Search for the biaxial strain in the (11-20) plane that gives Al2GaP3 (P3m1) a target band gap

The question is at which biaxial strain in the (11-20) plane the band gap of Al2GaP3 (P3m1) reaches 1.30 eV, within 0.01 eV. Calculations with PBEsol in VASP answer it. Runs are possible only at the following settings: -1.5, -1, -0.5 and 0 %.

Run 1: 0 %. Result: 1.43 eV.

The first run used a setting at one end of the range. Its result was too high. Only settings on one side now remain. The next run uses -0.5 %. It gives 1.37 eV.

The last two results define a straight line. It meets the target near -1.08 %. The next run is at -1 %, the nearest available setting, and gives 1.30 eV.

The condition is fulfilled. No further runs are needed.